The question is which share of Si replaced by Ge gives Si (diamond) a longitudinal speed of sound of 8.27 km/s, within a tolerance of 0.30 km/s. Each step is a calculation with LDA, carried out in CP2K. Runs are available at 0, 25, 50, 75 and 100 % and at no other settings.

The first run, at 50 %, gives 6.46 km/s. Too low, then. With just one result there is no telling which way to turn, so the search tries 75 % next and obtains 5.73 km/s.

The step took the value further from the target. Trying the other side, at 25 %, gives 7.39 km/s. The direction was right and the distance too short. Going on to 0 % gives 8.81 km/s. The search closes without a match. The target of 8.27 km/s lies between the results for 0 % and 25 %, two adjacent settings, but both miss by more than the tolerance allows. Of the pair, 0 % comes nearest with 8.81 km/s. Interpolating linearly between them puts the target at about 10 %.